Among 14 crystals of space group R-3m, the search looks for one with a Fermi velocity of 2.847 ×10⁵ m/s (within 0.100 ×10⁵ m/s). Each candidate is calculated separately with PBEsol in Quantum ESPRESSO 7.5.

Below, the candidates are listed with their mean atomic mass, which did not need to be calculated for the search.

```json
[
  {"candidate": "FeRu", "mean atomic mass (u)": 78},
  {"candidate": "AlInP2", "mean atomic mass (u)": 51},
  {"candidate": "VGaO2", "mean atomic mass (u)": 38},
  {"candidate": "RuMoN2", "mean atomic mass (u)": 56},
  {"candidate": "HfSn", "mean atomic mass (u)": 149},
  {"candidate": "Fe2NF", "mean atomic mass (u)": 36},
  {"candidate": "Ti2HC", "mean atomic mass (u)": 27},
  {"candidate": "ZrCoN2", "mean atomic mass (u)": 45},
  {"candidate": "LaCu2Si", "mean atomic mass (u)": 74},
  {"candidate": "NiCu2Ag", "mean atomic mass (u)": 73},
  {"candidate": "NaCdO2", "mean atomic mass (u)": 42},
  {"candidate": "RhRu3", "mean atomic mass (u)": 102},
  {"candidate": "CoCu3", "mean atomic mass (u)": 62},
  {"candidate": "YSi2", "mean atomic mass (u)": 48}
]
```

For crystals of space group R-3m, the mean atomic mass and the Fermi velocity have mostly risen together in earlier results. Those with a higher mean atomic mass tend to have a higher Fermi velocity, and this guides the choice. NaCdO2 is calculated first, with a result of 1.165 ×10⁵ m/s. That is below the target. The next candidate therefore has a higher mean atomic mass: FeRu, at 78 u, which gives 3.939 ×10⁵ m/s. By a linear estimate from the last two results, the target corresponds to a mean atomic mass near 64 u. The closest remaining candidate is CoCu3 (62 u), which yields 4.388 ×10⁵ m/s. Contrary to the rule of thumb, CoCu3 moved the result away from the target. The mean atomic mass alone does not decide the outcome, and the search goes on. To bring the result down, the search picks a crystal with a lower mean atomic mass: YSi2 (48 u). It gives 5.580 ×10⁵ m/s. YSi2 did not follow the rule of thumb: its result lies further from the target. The mean atomic mass is therefore not all that matters. The search goes on. To bring the result down, the search picks a crystal with a lower mean atomic mass: ZrCoN2 (45 u). It gives 2.835 ×10⁵ m/s. This crystal fits the search, and no further candidates are needed.